Screening crystals of four elements for a target minimum direct gap

The goal was to identify which of 11 crystals of four elements has a minimum direct gap of 1.31 eV to within 0.10 eV. For this purpose, the minimum direct gap was calculated with r2SCAN+D3(BJ) in the unnamed plane-wave code, one candidate after another. The geometries underlying these results were relaxed with r2SCAN in a preceding step. For all candidates, the mean atomic mass is available in advance and is summarized below.

| candidate | mean atomic mass (u) |
|---|---|
| MgCd4Te4S (Cm) | 102 |
| Al2Cd3SnO8 (Cm) | 46 |
| LuYAl2O6 (Imm2) | 41 |
| ZrHfSi2O8 (C2/m) | 38 |
| Sc2AlIn2N5 (C2/m) | 42 |
| AlGaIn2Sb4 (Cm) | 102 |
| Zn3Al2SnO8 (Cm) | 35 |
| BaLi2GeS4 (I-42m) | 44 |
| Bi4AsIO4 (C2/m) | 110 |
| Sc2GaIn2N5 (C2/m) | 46 |
| YSc5In2N8 (R3m) | 41 |

Earlier results for crystals of four elements show that those with a higher mean atomic mass mostly have a smaller minimum direct gap, and this trend guided the choice among the candidates.

1. The search started with ZrHfSi2O8, whose minimum direct gap comes out as 3.22 eV.
2. This is above the target, so we turned to a crystal with a higher mean atomic mass, namely MgCd4Te4S (102 u), which gives 1.35 eV.

With agreement within the tolerance, this crystal is the one sought, found after two runs.